The biaxial strain in the (100) plane at which the density of NiB (Cmcm) reaches 7.50 g/cm³, within 0.01 g/cm³, is determined from calculations with PBEsol in the unnamed plane-wave code. The set of settings for which runs are possible is limited to -3.6, -2.4, -1.2 and 0 %.

A first run at 0 % gives 7.36 g/cm³. It is known that stretching a crystal usually lowers its density. With the value so far too low, -2.4 % was therefore calculated next, giving 7.51 g/cm³. The target value, 7.50 g/cm³, is thus reached within the tolerance, and the search was stopped. The setting that would give exactly 7.50 g/cm³ is estimated by interpolation to be about -2.24 %.